At what share of Sc replaced by Ga is the volume per atom of ScInN2 (R-3m) equal to 10.9 Å³, within 0.1 Å³? PBEsol calculations in VASP give the answer. Runs are possible only at the following settings: 0, 33.3, 66.7 and 100 %.

The first run, at 0 %, gives 11.9 Å³. Starting at the extreme setting left a value that is too high. Every remaining setting lies on one side. The next run uses 66.7 % and gives 11.3 Å³. Still short of the target after a step in the right direction. At 100 % the result is 11.0 Å³. 100 % gives 11.0 Å³. That meets the target, after three runs.